Search log for AlB3N4 (P-6m2): which pressure gives a density of 2.453 g/cm³, with a tolerance of 0.020 g/cm³? Each point is a rev-vdW-DF2 calculation in VASP. We can run at 0, 2, 4 and 6 GPa, with nothing in between.

A first run is made at 0 GPa and gives 2.233 g/cm³.
With the value too low and the fact that pressure raises the density, 4 GPa is the next setting to run. It yields 2.458 g/cm³.
This meets the tolerance. Search finished.